Uniaxial stress of GeSe (Pnma) as a function of strain along [010] under uniaxial stress

The question is which strain along [010] under uniaxial stress gives GeSe (Pnma) a uniaxial stress of 0.29 GPa, allowing 0.06 GPa. It is settled by r2SCAN+rVV10 calculations in the unnamed code. Of all possible settings, only -1, -0.5, +0.5 and +1 % are covered by calculations.

At −0.5 %, the starting point, the result is −0.31 GPa.
So far the result is too low, and more stretching needs more tensile stress. The search therefore moves to +0.5 %, which gives 0.26 GPa.
At +0.5 %, with 0.26 GPa, the target of 0.29 GPa is met. The search took two runs.